# Finding the biaxial strain in the (0001) plane at which WMoTe2SeS (P3m1) reaches a target effective hole mass

To find the biaxial strain in the (0001) plane that gives WMoTe2SeS (P3m1) an effective hole mass of 1.02 mₑ (within 0.01 mₑ), I ran a series of rev-vdW-DF2 calculations in VASP. Only the following settings can be run: 0, +0.5, +1 and +1.5 %.

A first run at 0 % comes out at 1.08 mₑ.
At an end of the range, the first value was too high. There is nothing further out to try, so the search steps inward to +0.5 %, where the value is 1.03 mₑ.
This result is close enough to 1.02 mₑ, and the search ends after two runs.